Using UPET and PET-OMAD-S, we look for the strain along [001] under uniaxial stress at which the calculated volume per atom of ZrHfV2Si2Ge2 (Pmm2) equals 15.75 Å³, allowing a deviation of 0.01 Å³. For this task, the runs have been set up at -2.25, -1.5, -0.75 and 0 % and at no other settings.

A first run at 0 % gives a value of 15.93 Å³.
Since the value is too high and stretching a crystal usually gives it more volume, there is no need to test settings on the other side. The next run, at −0.75 %, produces 15.88 Å³.
If we draw a straight line through the two most recent results, it meets the target near −2.70 %. We therefore run at −2.25 %, the closest setting we can use, and get 15.75 Å³.
The result is within the accepted tolerance, so we can stop.